This search goes through 15 crystals of four elements to find a shear modulus of 39 GPa within 2 GPa. The calculations use PBEsol in VASP, one candidate at a time.

The mean nearest-neighbour distance of each candidate is known from earlier calculations. The values are listed below.

| candidate | structure | mean nearest-neighbour distance (Å) |
|---|---|---|
| AlGa2SbP2 | P3m1 | 2.401 |
| CsRbCd2Br6 | Fm-3m | 2.963 |
| TaNbIn2O8 | P2 | 1.961 |
| CsPbBr2Cl | P4/mmm | 3.108 |
| MgScS2I | I-4m2 | 2.548 |
| AlGaInAs3 | Cm | 2.479 |
| TiAlCoPt | P4mm | 2.571 |
| MgCdPb2P4 | I-4 | 2.557 |
| Ga4Sb2AsP | P-42m | 2.472 |
| Al4CoPtRu2 | P4/mmm | 2.537 |
| ScNbPb2O6 | Amm2 | 2.031 |
| AlGa2InS6 | R3 | 2.403 |
| LiAlGeO4 | I-4 | 1.802 |
| Ga2SbAsN2 | P3m1 | 2.139 |
| CsKMg2F6 | Fm-3m | 2.215 |

Earlier results are available for crystals of four elements. They show that the shear modulus mostly falls as the mean nearest-neighbour distance rises, so a larger mean nearest-neighbour distance points to a lower shear modulus. This guides the selection.

Starting with MgCdPb2P4, the result is 23 GPa.

Too low a result calls for a smaller mean nearest-neighbour distance. The candidate AlGa2SbP2, at 2.401 Å, gives 39 GPa.

The result agrees with the target of 39 GPa within the tolerance. This crystal is the one looked for.